Aim of this series: the biaxial strain in the (001) plane giving GaP (zinc blende) a volume per atom of 20.094 Å³ within 0.040 Å³, found from runs with r2SCAN in VASP. Only the settings -1.6, -0.8, 0, +0.8 and +1.6 % were available for runs.

Started at 0 %. Result: 20.261 Å³. So far the result was too high. It is known that stretching a crystal usually gives it more volume. On that basis -1.6 % was chosen next. It gave 19.880 Å³.

Fitting a straight line to the last two runs gave about -0.70 %. The closest setting on hand, -0.8 %, was run next and gave 20.073 Å³. This result was close enough to the target of 20.094 Å³, within the tolerance, and the search was finished.